**Mean nearest-neighbour distance of Fe3Co (P4/mmm) as a function of biaxial strain in the (001) plane**

The task for Fe3Co (P4/mmm) is to find the biaxial strain in the (001) plane that brings its mean nearest-neighbour distance to 2.419 Å, within 0.001 Å, using PBEsol calculations in VASP. Runs can be done at -1.5, -0.75, 0, +0.75 and +1.5 % only.

At 0 %, the first calculation returns 2.424 Å. With the value too high and the fact that stretching a crystal usually moves its atoms apart, −0.75 % is the next setting to run. It yields 2.419 Å. That is within tolerance, so the search stops here.